The target is a maximum zone-centre phonon frequency without LO shift of 860.52 cm⁻¹, within 20.00 cm⁻¹. The candidates are 15 crystals that contain barium. One candidate at a time is calculated with rigid-ion Morse in LAMMPS 22 Jul 2025. The bulk modulus of every candidate is known from earlier calculations. It is listed below.

| candidate | bulk modulus (GPa) |
|---|---|
| BaSrTiO4 (I4mm) | 106.73 |
| Ba2SrSn3O9 (Cmmm) | 154.23 |
| BaSrZr2O6 (Fm-3m) | 180.93 |
| BaSrGe2O6 (Fm-3m) | 193.66 |
| BaCaO2 (P-6m2) | 76.69 |
| Ba4ZrSnO8 (C2/m) | 105.63 |
| Ba3SrSn2O8 (Amm2) | 101.76 |
| BaCa3O4 (C2/m) | 93.28 |
| BaCaTiO4 (I4mm) | 106.67 |
| BaCaZr2O6 (Fm-3m) | 182.68 |
| BaZrO3 (cubic perovskite) | 180.50 |
| BaSr2Ti3O9 (P-3m1) | 166.46 |
| Ba3Zr2TiO9 (P4/mmm) | 174.54 |
| Ba2Sn3O8 (C2/m) | 89.36 |
| BaSr2Zr3O9 (P-3m1) | 181.05 |

For crystals that contain barium, the bulk modulus and the maximum zone-centre phonon frequency without LO shift tend to rise together. A higher bulk modulus usually means a higher maximum zone-centre phonon frequency without LO shift. The search uses this pattern.

The first candidate is Ba2Sn3O8. Its maximum zone-centre phonon frequency without LO shift comes out as 739.25 cm⁻¹. The value is too low. The search moves to a higher bulk modulus. For BaCaTiO4, with 106.67 GPa, the result is 688.76 cm⁻¹. The result for BaCaTiO4 moved away from the target. This runs against the rule of thumb. So the bulk modulus is not all that counts. The search goes on. A result that is too low calls for a higher bulk modulus. The candidate BaSr2Ti3O9 has 166.46 GPa. It yields 787.66 cm⁻¹. The target is higher. Hence BaSrGe2O6 is tried, whose bulk modulus is higher at 193.66 GPa. Its value is 841.83 cm⁻¹. The crystal matches the target within the tolerance. No further candidates are needed.